The question is at which share of Ni replaced by Ag the mean nearest-neighbour distance of AlNi (CsCl type) reaches 2.6819 Å. A tolerance of 0.0100 Å is allowed. Calculations with PET-OMat-S in UPET answer it. The search is limited to the settings 0, 25, 50, 87.5 and 100 %.

First run: at 100 %, the value is 2.7917 Å. An extreme setting was tried first. The value there is too high. Only one direction is left open. Setting 50 % is run next. It yields 2.6372 Å.

The results at 50 % and 100 % bracket the target. We try 87.5 %, which lies in between. The value is 2.6873 Å. The result is close enough to 2.6819 Å. No further run is needed. For exactly 2.6819 Å, interpolation gives a setting of about 83.5 %.